This entry records a search among 10 crystals that contain gallium for one with a minimum direct gap of 0.909 eV, to within 0.070 eV. Candidates are calculated one after another using RPBE in GPAW 26.7.0. Prior to these calculations, all structures had been relaxed using PBEsol.

The candidates and their known values of the mean atomic mass are listed below.

| candidate | structure | mean atomic mass (u) |
|---|---|---|
| AlGa2Sb3 | Imm2 | 88.6 |
| GaInTe5 | I-4 | 117.5 |
| Ga2O3 | Cmcm | 37.5 |
| ScAlGa4In2Se12 | P1 | 76.4 |
| Al5Ga2InAs6P2 | Pm | 56.3 |
| GaIn3P4 | P-43m | 67.3 |
| AlGa2N3 | P3m1 | 34.7 |
| Al3Ga5As4P4 | Cm | 53.3 |
| LuGaO3 | P6_3/mmc | 58.5 |
| AlGa5In2P8 | P3m1 | 53.3 |

Earlier results for crystals that contain gallium show that those with a higher mean atomic mass mostly have a smaller minimum direct gap. This trend guides the choice of candidates here.

1. The first calculation, for AlGa2Sb3, yielded 0.668 eV.
2. Too low. Following the rule of thumb, ScAlGa4In2Se12 was chosen next for its lower mean atomic mass of 76.4 u, and it gave 0.932 eV.

The result matches the target of 0.909 eV, so this is the crystal that was looked for. The search took two runs.